**Crystals of space group P2/m with a given density**

The search seeks, among 12 crystals of space group P2/m, one with a density of 4.71 g/cm³ to within 0.20 g/cm³, calculating each candidate in turn with r2SCAN+rVV10 in VASP.

The table lists the known mean atomic mass of every candidate.

```
candidate	mean atomic mass (u)
ScAgBr4	78.7
PtWS4	84.5
CaGa2C2	40.7
MoSnSe4	88.4
TiSnS4	49.1
NbPtSe4	100.6
HfPtSe2S2	99.3
TaPtSe4	115.3
NbW3	161.1
ZrWSe4	98.5
PtWTe4	148.2
PtWSe4	115.8
```

Candidates are selected according to a trend among crystals of space group P2/m: earlier results show that a higher mean atomic mass mostly goes with a higher density.

PtWSe4 is taken first and gives 8.78 g/cm³. To lower the result, ScAgBr4, with a lower mean atomic mass of 78.7 u, is calculated next: 4.61 g/cm³. The search ends here, as this crystal fulfils the requirement.